We want the pressure at which the band gap of Al2Ga6Te3Se3S2 (Pm) comes to 1.03 eV, give or take 0.02 eV. Calculations with r2SCAN+D3(BJ) in GPAW should tell us. The choice is restricted to the settings we can actually run, which are 0, 1.5, 3, 4.5 and 6 GPa.

The first run, at 0 GPa, gives 1.23 eV.

Too high at the very first setting, which was already at the edge of the range. So the search can only continue on one side, and 1.5 GPa is the next stop. It returns 1.03 eV.

This one is within tolerance. 1.5 GPa gives 1.03 eV against a target of 1.03 eV, found in two runs.